Sought: the thickness of a film with (010) faces that gives NbAlO4 (Pnc2) an ionisation energy of 7.268 eV ± 0.020 eV. Method: PBEsol. Program: VASP. Calculations are available only at 4.6, 6.9, 9.2 and 11.5 Å.

The search begins at 6.9 Å with a result of 7.571 eV. The value exceeds the target. One run does not show which way to go, so the next is at 11.5 Å, giving 7.272 eV. This satisfies the tolerance for the target value 7.268 eV, and the search ends after two runs.